### Finding the thickness of a film with (100) faces that gives GaInAg2Se4 (I-4) the wanted minimum direct gap

Our goal here: a minimum direct gap of 0.899 eV for GaInAg2Se4 (I-4), within 0.010 eV, by choosing the right thickness of a film with (100) faces. All runs are done with r2SCAN in VASP. The settings we are able to run are 6, 9, 12 and 15 Å, and no others.

Starting at 6 Å, we obtain 1.075 eV. The first run used the setting at one end of the range, and its result was already too high. That leaves only the settings on one side, so the next run uses 12 Å, which gives 0.893 eV. This is within the tolerance of the target, so the search stops here.